Finding the strain along [110] under uniaxial stress that gives ZrHfN2 (P4/mmm) a wanted mean nearest-neighbour distance

At what strain along [110] under uniaxial stress does ZrHfN2 (P4/mmm) have a mean nearest-neighbour distance of 2.265 Å, to within 0.002 Å? I find out with calculations in SevenNet 0.13.0, using SevenNet-l3i5. Calculations can be done at -1.5, -1, -0.5 and 0 % and at no other settings.

Beginning with −1.5 %, I get 2.253 Å. Because stretching a crystal usually moves its atoms apart, a value that is too low tells me which side to search. I choose −0.5 % and obtain 2.276 Å. A linear estimate from the last two runs puts the target near −0.98 %. I run at −1 %, the closest available setting, and get 2.264 Å. With this value inside the tolerance, the search is complete after three runs.